This search goes through 12 sulfur-doped crystals one at a time, calculating the substitution energy with PBE in the unnamed code, until one reaches 4.35 eV within 0.20 eV.

Earlier calculations give the following values of distance to the site's neighbours for the candidates.

\begin{tabular}{lrrr}
\hline
candidate & crystal structure & defect & mean distance to neighbours (Å) \\
\hline
SiO2 & P6\_322 & S-doped, cell of 36 atoms & 2.11 \\
AlGa5As6 & R3 & S-doped, cell of 24 atoms & 2.50 \\
Hf2TiNb3N6 & P3m1 & S-doped, cell of 48 atoms & 2.38 \\
Al2SbAs & Cm & S-doped, cell of 24 atoms & 2.55 \\
Al2PN & C222 & S-doped, +0.8\% biaxial strain in the (110) plane, cell of 32 atoms & 2.35 \\
BaIF & P4/nmm & S-doped, cell of 24 atoms & 3.97 \\
La4BiSb3 & Pm-3m & S-doped, cell of 32 atoms & 3.17 \\
GaAlP2 & R3m & S-doped, cell of 28 atoms & 2.47 \\
TaNbN2 & Imm2 & S-doped, cell of 32 atoms & 2.34 \\
Sc5PN4 & R-3m & S-doped, cell of 40 atoms & 2.44 \\
CaTe & rock salt & S-doped, cell of 32 atoms & 3.02 \\
Nb2CN & Imm2 & S-doped, cell of 32 atoms & 2.39 \\
\hline
\end{tabular}

Among sulfur-doped crystals, a larger distance to the site's neighbours has mostly gone with a lower substitution energy in earlier results. The search uses this as a guide.

First up is S-doped Al2PN, which gives −1.23 eV.

Below target, hence a candidate with a smaller distance to the site's neighbours: S-doped SiO2, with 2.11 Å, giving 4.26 eV.

This is the crystal we were looking for, so the search stops here.